## Which strain along [001] under uniaxial stress gives SrTiO3 (cubic perovskite) the volume per atom we want?

For SrTiO3 (cubic perovskite), which strain along [001] under uniaxial stress gives a volume per atom of 12.335 Å³, within 0.010 Å³? I find out by running PBE calculations in VASP 6.6.1. Keep in mind that the calculations cover just -1, 0, +1 and +2 %. Values in between were not computed.

My first run, at 0 %, gives 12.244 Å³. The current result is too low. I use the fact that stretching a crystal usually gives it more volume to choose the side, and run +1 %. The result is 12.309 Å³.

I moved in the right direction but fell short, so the next run is at +2 %, further on. It gives 12.374 Å³. I have to stop without a setting that fits. +1 % and +2 % sit next to each other and bracket 12.335 Å³, but each result is outside the tolerance. Of the two, +1 % comes closest at 12.309 Å³. On a straight line between them, the target would be met at about +1.4 %.